Our candidates are 10 crystals of space group R3m. The goal is a minimum direct gap of 3.123 eV, within 0.090 eV. Each calculation uses PBEsol in the unnamed code and covers one crystal. The table below lists the formation energy for every candidate, taken from earlier calculations.

| candidate | formation energy (eV/atom) |
|---|---|
| Mg2Zn3Te5 | -0.5517 |
| MgZnSe2 | -0.9220 |
| Mg2Zn3Se5 | -0.8721 |
| Al4GaN5 | -1.2734 |
| Ga5As3P2 | -0.3434 |
| Ga7As5P2 | -0.3353 |
| KBrO3 | -0.7387 |
| Mg2Zn3S5 | -1.0518 |
| ZnAlPSe | -0.6177 |
| Sc2AlIn2N5 | -0.9373 |

Earlier results for crystals of space group R3m link the two properties the opposite way: a higher formation energy mostly comes with a smaller minimum direct gap. This holds for crystals of space group R3m, and we use it to guide the choice.

First up is Mg2Zn3Se5, with a minimum direct gap of 1.497 eV. Too low. The next candidate should have a lower formation energy. We choose Al4GaN5, whose formation energy is -1.2734 eV/atom, and get 3.125 eV. So the search ends here, after two runs. This is the crystal we wanted.